The runs below search 14 zinc vacancies for one with a defect formation energy of 5.91 eV, within 0.10 eV. Candidates are taken in turn, and each is calculated with PBEsol in VASP 6.6.1.

The following table lists the candidates together with their outward shift of the neighbours, which earlier calculations had already provided.

```
candidate,crystal structure,defect,mean outward shift of neighbours (Å)
Zn6Se5S,Cm,"Zn vacancy (site 4 of 6), cell of 23 atoms",-0.134
ZnSb2O6,P4_2/mnm,"Zn vacancy, cell of 35 atoms",0.022
ZnCdGe2O6,R3,"Zn vacancy, cell of 39 atoms",0.103
Zn3Cd3SeS5,P3m1,"Zn vacancy (next to 3 S and 1 Se), cell of 35 atoms",0.007
Zn4Cd2Te3Se3,P3m1,"Zn vacancy (site 2 of 4), cell of 35 atoms",-0.217
ZnCuO2,P3m1,"Zn vacancy, cell of 35 atoms",0.210
ZnS,R3m,"Zn vacancy (site 1 of 4), cell of 31 atoms",-0.070
MgZn2CdO4,Cm,"Zn vacancy (site 1 of 2), cell of 31 atoms",0.175
LiZn,CsCl type,"Zn vacancy, cell of 31 atoms",-0.132
MgZn2S3,P3m1,"Zn vacancy (site 2 of 2), cell of 23 atoms",-0.020
Zn5CdO6,R3,"Zn vacancy (site 3 of 3), cell of 23 atoms",0.247
Mg3Zn4O7,R3m,"Zn vacancy (site 1 of 4), cell of 41 atoms",0.257
Zn4CdSe4S,R3m,"Zn vacancy (site 2 of 4), cell of 29 atoms",-0.142
Mg3Zn4SeS6,Cm,"Zn vacancy (site 1 of 4), cell of 27 atoms",-0.027
```

Since earlier results for zinc vacancies show that those with a larger outward shift of the neighbours mostly also have a higher defect formation energy, the outward shift of the neighbours served as a guide in choosing the next candidate.

The search starts with the Zn vacancy in Zn4Cd2Te3Se3, whose defect formation energy comes out at 2.30 eV. The value falls short, so the Zn vacancy in ZnCdGe2O6 is calculated next, as its outward shift of the neighbours of 0.103 Å is larger. This gives 5.64 eV. The last two results, joined by a straight line, point to an outward shift of the neighbours of about 0.129 Å. Since the Zn vacancy in MgZn2CdO4 comes nearest among those left, with 0.175 Å, it is calculated next and gives 5.89 eV. This crystal is therefore the one the search was looking for, found after three runs.